## The formation energy across crystals that contain calcium: looking for a given value

There are 10 crystals that contain calcium to choose from. The target is a formation energy of -3.088 eV/atom, with a tolerance of 0.100 eV/atom. The candidates are calculated one after another with SevenNet-0 in SevenNet 0.13.0. The next table shows one value per candidate. It is the volume per atom, taken from earlier calculations.

```
candidate          structure  volume per atom (Å³)
CaPbS2                  R-3m                 25.37
Ca4HfO6                 R-3c                 14.01
CaMg7O2F12                Pm                 11.40
Ca2TaBiO6               Pmm2                 16.79
CaSnB2O6                 R-3                 11.40
RbCaBr3     cubic perovskite                 37.80
SrCa                  P4/mmm                 48.35
BaCaSnO4              Cmc2_1                 15.69
SrCaCd2O4             P4/mmm                 15.49
Ca3GeP                 Pm-3m                 31.19
```

We use a trend to guide the search. For crystals that contain calcium, earlier results link a larger volume per atom to a higher formation energy in most cases.

The first candidate is RbCaBr3. Its formation energy comes out as -2.054 eV/atom. Since the value is too high, the search moves to a smaller volume per atom. The next candidate is CaPbS2, with 25.37 Å³. It gives -1.326 eV/atom. Against the rule of thumb, CaPbS2 moved the result away from the target. This shows that the volume per atom is not all that counts. The search is not finished yet. Since the value is too high, the search moves to a smaller volume per atom. The next candidate is CaMg7O2F12, with 11.40 Å³. It gives -3.326 eV/atom. A linear estimate from the last two results gives a volume per atom of about 13.06 Å³. The closest remaining candidate is Ca4HfO6, at 14.01 Å³. Its result is -3.078 eV/atom. The result lies within the tolerance. This crystal is the answer, found after four runs.